Which of 13 crystals of three elements has a band gap of 3.33 eV, within 0.20 eV? The band gap is calculated for one candidate at a time with HSE06 in VASP 6.6.1. With r2SCAN, the crystal structures had been relaxed prior to the calculations reported here.

The following table lists the known mean atomic mass of every candidate.

| candidate | structure | mean atomic mass (u) |
|---|---|---|
| Ga5InN6 | R3 | 45.62 |
| YAgSe2 | P3m1 | 88.68 |
| Be2SeS | P-4m2 | 32.26 |
| ScTaO4 | P-1 | 48.32 |
| NbGaO4 | I-4m2 | 37.77 |
| Zr5ZnPb3 | P6_3/mcm | 127.01 |
| GaBO3 | R-3c | 25.71 |
| SiGe5Sb8 | Pm | 97.52 |
| In4SbAs3 | Amm2 | 100.73 |
| InNiBi | half-Heusler | 127.50 |
| Ba3AgN | P6_3/mmc | 106.77 |
| Al2Se2S | Cm | 48.79 |
| HfSiC2 | Pmc2_1 | 57.65 |

Since earlier results for crystals of three elements show a smaller band gap mostly where the mean atomic mass is higher, the candidates are chosen with this in mind.

The search begins with Ga5InN6, which gives 2.59 eV. Too low. Moving to a lower mean atomic mass, the next choice is Be2SeS (32.26 u), which yields 3.44 eV. This is the crystal that was looked for, and the search ends here.